This section searches for the biaxial strain in the plane normal to [111] that brings the shortest interatomic distance of MgO (rock salt) to 2.136 Å, to within 0.002 Å, using PBEsol calculations in the unnamed code. For this question the available settings are -2.5, -1.67, -1.25, 0, +0.42, +0.83, +2.08 and +2.5 %. No other values can be computed.

The search starts at -2.5 %, with a result of 2.078 Å.

Here the value is too low, and stretching a crystal usually moves its atoms apart. This points to 0 % as the next setting, which yields 2.107 Å.

The last two results, joined by a straight line, reach the target at about +2.50 %. A run at +2.5 %, the nearest setting, gives 2.136 Å.

This is close enough to the target to fall within the tolerance, and the search finishes with three runs.